Which of 13 crystals of space group R3m that contain oxygen has a shear modulus of 75.87 GPa, within 2.00 GPa? To answer this, the shear modulus is calculated for one candidate at a time with MACE-MPA-0+D3(BJ) in MACE. Each candidate's formation energy, from earlier calculations, appears in the table below.

| candidate | formation energy (eV/atom) |
|---|---|
| ScInCdO4 | -2.27 |
| MgScGaO4 | -2.91 |
| LiBrO3 | -0.79 |
| ZrGe2SnO6 | -2.06 |
| SrTiO3 | -3.39 |
| AlInCdO4 | -2.09 |
| AlAgPt3O8 | -0.93 |
| Zn3CdO4 | -1.43 |
| ZnSnO3 | -1.61 |
| MgZn3CdO5 | -1.71 |
| BaTiO3 | -3.32 |
| Mg2Zn5O7 | -1.93 |
| MgZn4O5 | -1.82 |

Guided by earlier results for crystals of space group R3m that contain oxygen, in which a higher formation energy mostly came with a lower shear modulus, the search picks its candidates accordingly.

1. The first candidate is AlAgPt3O8, with a calculated shear modulus of 23.23 GPa.
2. Because the last result is too low, BaTiO3 is chosen next for its lower formation energy, -3.32 eV/atom. It yields 64.17 GPa.
3. Too low a result leads to SrTiO3, a candidate with a lower formation energy (-3.39 eV/atom). The calculation gives 75.75 GPa.

The result matches the target of 75.87 GPa within the tolerance, so this is the crystal that was looked for.